Search among 15 films that contain aluminium for a work function of 4.90 eV, within 0.04 eV. Each candidate is calculated separately with PBEsol, using GPAW. Earlier calculations give the mean nearest-neighbour distance for each candidate, as listed below.

| candidate | crystal structure | film | mean nearest-neighbour distance (Å) |
|---|---|---|---|
| Al2AsN(110) | – | 8 Å, N at the surface | 2.0642 |
| AlCuAg(100) | I4mm | 6.3 Å | 2.5408 |
| TaMn2Al(110) | Heusler | 8.4 Å | 2.5298 |
| AlPb(100) | C2/m | 15.8 Å | 2.9671 |
| TiAl5AgW2(010) | Fmm2 | 13.5 Å | 2.6188 |
| Al4Ni3(001) | C2/m | 4.5 Å | 2.3794 |
| AlB2(11-20) | – | 8 Å, Al at the surface | 1.9097 |
| AlGa(10-10) | R-3m | 5.0 Å | 2.6226 |
| Al2CS(11-20) | R3m | 8.5 Å | 1.9605 |
| Al3Cu(010) | C2/m | 6.9 Å | 2.6157 |
| NbAl3(100) | I4/mmm | 5.7 Å | 2.6963 |
| BaAlSi(11-20) | P-6m2 | 6.4 Å | 2.7511 |
| AlFeCo2(110) | Heusler | 4.0 Å | 2.3571 |
| MnAlGe(100) | P4/nmm | 5.8 Å | 2.4867 |
| MnCrAl2Ge2(100) | – | 8 Å, Cr at the surface | 2.4817 |

The choice is guided by earlier results for films that contain aluminium: in these, a larger mean nearest-neighbour distance mostly comes with a smaller work function.

1. MnAlGe(100) is calculated first and gives 4.65 eV.
2. The value is below the target. The next candidate, Al4Ni3(001), has a smaller mean nearest-neighbour distance of 2.3794 Å and yields 4.51 eV.
3. Against expectation, Al4Ni3(001) moved the result away from the target. The mean nearest-neighbour distance alone does not determine the outcome. The search goes on. To raise the result, Al2AsN(110) is taken next, with a smaller mean nearest-neighbour distance of 2.0642 Å. It gives 4.90 eV.

This is the crystal that was looked for. The search took three runs.